# Target density within a set of crystals of four elements

Using UPET with PET-MAD-S 1.6, the density is calculated for candidates from 9 crystals of four elements, one at a time, until one reaches 8.8 g/cm³ within 0.2 g/cm³. The table below lists the known mean atomic mass of each candidate.

```
candidate,structure,mean atomic mass (u)
K3Mg2CdF9,P-3m1,30.0
SnPb2TeSe2,Imm2,136.4
CdHg2Te2Se,P3m1,141.3
AlGa2SbP2,Cm,58.4
Re3WTe4S4,R3m,115.1
Sc2Zn2P2C,P-6m2,42.1
CsPbBrCl2,P4/mmm,98.2
Lu6ZnPbC2,P4/mmm,134.6
Nb4AlSiN2,P-6m2,56.8
```

Earlier results for crystals of four elements show that those with a higher mean atomic mass mostly have a higher density, and this guides the choice of candidates. First to be calculated is K3Mg2CdF9, with a density of 3.6 g/cm³. The result lies below the target. The next choice, Re3WTe4S4, has a higher mean atomic mass of 115.1 u and gives 8.9 g/cm³. This is the crystal that was sought, and the search ends here.